Which of 11 crystals that contain magnesium has an effective hole mass of 1.18 mₑ, within 0.03 mₑ? The effective hole mass is calculated with LDA in SIESTA 5.4.2, one candidate at a time. The crystal structures were relaxed beforehand with r2SCAN.

The minimum direct gap of each candidate is known from earlier calculations:

| candidate | minimum direct gap (eV) |
|---|---|
| Mg2SeS (Cm) | 2.8 |
| Mg2Zn2SeS3 (P3m1) | 1.9 |
| Mg2TaN3 (C2/m) | 1.5 |
| MgZn2O3 (Cm) | 1.6 |
| Mg2TiSiO6 (R3) | 3.4 |
| Mg5Hg3SeS7 (P3m1) | 0.7 |
| MgHCl (P6_3/mmc) | 2.6 |
| MgZn2Cd2Te5 (R3m) | 0.7 |
| Mg2Zn3O5 (Imm2) | 1.6 |
| Ba3MgNb2O9 (P-3m1) | 2.9 |
| Mg3Zn5S8 (Pm) | 2.4 |

For crystals that contain magnesium, earlier results show that the effective hole mass is mostly larger where the minimum direct gap is larger. This helps in choosing which candidate to try.

1. The first calculation, for Mg2TiSiO6, gives 1.60 mₑ.
2. The result is above the target. A crystal with a smaller minimum direct gap is next, MgHCl at 2.6 eV, and it gives 0.75 mₑ.
3. A straight line through the last two results reaches the target at a minimum direct gap near 3.0 eV. Next is Ba3MgNb2O9, closest at 2.9 eV, which gives 1.21 mₑ.

That matches the target of 1.18 mₑ, so this is the crystal sought. The search stops here.